Goal: an ionisation energy of 5.76 eV (within 0.01 eV) for KCaCO3F (P-6m2), reached by changing the thickness of a film with (11-20) faces. Calculations were done with PBEsol in Quantum ESPRESSO. Runs were only possible at 5.1, 7.6, 10.2 and 12.7 Å.

A first run was made at 10.2 Å and gave 5.78 eV. The value was above the target. Since the direction was not yet known, we tried 7.6 Å next and got 5.76 eV. It lay within the tolerance, and the search stopped there.